## Films with (100) faces: a search by ionisation energy

Our task is to find, among 12 films with (100) faces, a crystal whose ionisation energy is 6.110 eV, within 0.200 eV. We use HSE06@PBE in GPAW and calculate one candidate after another. A different method, PBEsol, was used earlier to relax the crystal structures.

Earlier calculations give us the band gap of every candidate, listed here:

```
candidate        crystal structure    film  band gap (eV)
HfGeO4(100)                   Cmmm   9.8 Å          2.421
CaCdF4(100)                   C2/m   6.2 Å          6.523
YNbO4(100)                    P2_1  10.2 Å          4.660
Mg2HgTe2Se(100)               Imm2   4.5 Å          2.610
SiO2(100)                 P4_32_12   5.0 Å          7.620
Zn2CdSeS2(100)                Imm2   3.9 Å          3.340
Al2BSbAs2(100)                Imm2   7.8 Å          1.379
MgCdSe2(100)                Pmn2_1   8.5 Å          2.872
AlGa2As3(100)                 Imm2  10.1 Å          1.414
In3AsP2(100)                 I-4m2   4.2 Å          2.288
Na5Br2Cl3(100)                C2/m   4.5 Å          5.757
ZnCl2(100)                  Pna2_1   6.4 Å          5.943
```

Here is a helpful pattern from earlier results: among films with (100) faces, the band gap and the ionisation energy mostly rise together. So we let the band gap guide our choice.

1. First we calculate In3AsP2(100) and get an ionisation energy of 5.557 eV.
2. The value is below the target. We move to a larger band gap and pick MgCdSe2(100), with 2.872 eV, which gives 6.618 eV.
3. With a straight line through the last two results, the target should be at a band gap of about 2.592 eV. Nearest to that among the rest is Mg2HgTe2Se(100), at 2.610 eV, which gives 5.993 eV.

That is the crystal we wanted. The search ends here.